The Young's modulus of crystals that contain platinum: a targeted search

This protocol describes a search through 11 crystals that contain platinum for a Young's modulus of 107 GPa, within 5 GPa. The candidates are calculated one by one with SevenNet 0.13.0 at the SevenNet-l3i5 level.

Previous calculations provide the formation energy of all candidates, and we summarise them in the table that follows.

| candidate | structure | formation energy (eV/atom) |
|---|---|---|
| Al3Ga3Ni2Pt2 | Pm | -0.67 |
| PdPtSi | half-Heusler | -0.72 |
| Cs4NbPtF12 | P-3m1 | -2.67 |
| MnPtSb | half-Heusler | -0.40 |
| CuPtIrRu | P4mm | -0.04 |
| Mg2Pt3O8 | R-3m | -1.16 |
| PtRuSiGe | Pm | -0.53 |
| Fe3Ni3Pt2 | P-4m2 | -0.14 |
| MnCo5Pt2 | I4/mmm | -0.07 |
| Hf4ZnPt | C2/m | -0.48 |
| MnNi6Pt | P4/mmm | -0.07 |

Previous results for crystals that contain platinum suggest a rule we can use here: a higher formation energy mostly comes with a higher Young's modulus. We pick candidates accordingly.

We start with Cs4NbPtF12 and obtain a Young's modulus of 11 GPa.

Too low. The next candidate should have a higher formation energy, so we take Mg2Pt3O8, whose formation energy is -1.16 eV/atom. Result: 86 GPa.

Linear estimate from the last two points: a formation energy of about -0.74 eV/atom. The closest remaining candidate is PdPtSi, at -0.72 eV/atom, and it yields 104 GPa.

The search is complete: this is the crystal we were after, found after three runs.